### InAu3Sb (P2/m): reaching a set transverse strain by adjusting strain along [001] under uniaxial stress

The question for InAu3Sb (P2/m) is at which strain along [001] under uniaxial stress its transverse strain reaches -1.3 %, within 0.1 %. I am answering it with PBEsol calculations in VASP 6.6.1. For this question I am limited to the settings -3, -1.5, +1.5 and +3 %, and I cannot place runs between them.

I started at -1.5 %, which gives 0.6 %. The value so far was too high. Since a crystal that is stretched in one direction usually shrinks across it, I moved to +1.5 %, on the side this points to, and obtained -0.6 %.

Fitting a line to the last two runs puts the target at about +3.2 %, so I went to +3 % as the nearest setting. It gives -1.3 %. This result lies within the tolerance, and I ended the search at this point.